The question here is at which biaxial strain in the (001) plane the band gap of Zr3HfO8 (P-4m2) comes within 0.02 eV of 4.28 eV. I answered it with PBE calculations in CP2K 2026.2. For the structures I relied on a prior relaxation with PBEsol. The answer has to come from runs at -2, -1, 0, +1 and +2 %, as I cannot run at any other setting.

I started at 0 %, which gives 4.21 eV.

Too low, but from one run alone I could not tell which way to move. A second run at -1 % gives 4.28 eV.

I accepted this value, since it lies within the tolerance, and made no further runs.